### Picking out one of the crystals that contain sulfur by its density of states near the Fermi level

Goal: find, among 9 crystals that contain sulfur, a crystal with a density of states near the Fermi level of 0.68 states/eV per atom, within 0.02 states/eV per atom. We run PBEsol in Quantum ESPRESSO on one candidate at a time.

From earlier calculations we already know the mean nearest-neighbour distance for every candidate. The table lists them.

```
candidate             mean nearest-neighbour distance (Å)
Mn2PdSe2S (P3m1)                                    2.503
Ba2Co2S2OF2 (I4/mmm)                                2.381
CaYSbS (P4/mmm)                                     2.951
Ba2Cu2CS (P-6m2)                                    2.492
Sr2CdTeS6 (I4/m)                                    2.617
Bi4S3 (R-3m)                                        2.871
PtS (wurtzite)                                      2.296
AlPb2PS6 (Fm-3m)                                    2.465
AuSbS2 (R-3m)                                       2.685
```

In crystals that contain sulfur, the trend from earlier results is that the density of states near the Fermi level is mostly lower where the mean nearest-neighbour distance is larger. We'll let that guide the choice.

We start with Bi4S3, and its density of states near the Fermi level comes out at 0.18 states/eV per atom. Too low. Next is PtS, whose mean nearest-neighbour distance is smaller at 2.296 Å, and it gives 0.67 states/eV per atom. So this is the crystal we were looking for.